The aim is to find, among 13 crystals of two elements, one with a maximum zone-centre phonon frequency without LO shift of 344.4 cm⁻¹ within 20.0 cm⁻¹. Candidates are calculated one by one using AM05 in Quantum ESPRESSO 7.5. Values of volume per atom from earlier calculations are available for all candidates:

| candidate | volume per atom (Å³) |
|---|---|
| Mg3In (Cu3Au type) | 22.34 |
| HfN (rock salt) | 11.39 |
| LaMg (CsCl type) | 30.18 |
| PdO (P4_2/mmc) | 12.48 |
| ScN (rock salt) | 11.17 |
| Ti2N (CdI2 type) | 12.10 |
| ZnS (wurtzite) | 19.26 |
| NbAs (I4_1md) | 17.13 |
| MgS (wurtzite) | 22.73 |
| InRh (CsCl type) | 16.21 |
| LaH2 (fluorite) | 14.71 |
| CsCl (CsCl type) | 35.81 |
| AgPt3 (Cu3Au type) | 15.19 |

For crystals of two elements, earlier calculations indicate that a lower maximum zone-centre phonon frequency without LO shift mostly accompanies a larger volume per atom. The candidates are ranked accordingly.

1. The calculation for CsCl, the first candidate, yields a maximum zone-centre phonon frequency without LO shift of 74.9 cm⁻¹.
2. Since the value is too low, LaMg is tried next because of its smaller volume per atom of 30.18 Å³. Its result is 204.5 cm⁻¹.
3. A straight line through the last two results puts the target at a volume per atom of about 24.10 Å³. Of the remaining candidates, MgS comes closest (22.73 Å³), and it gives 332.0 cm⁻¹.

This is the crystal the search was looking for, so it ends here.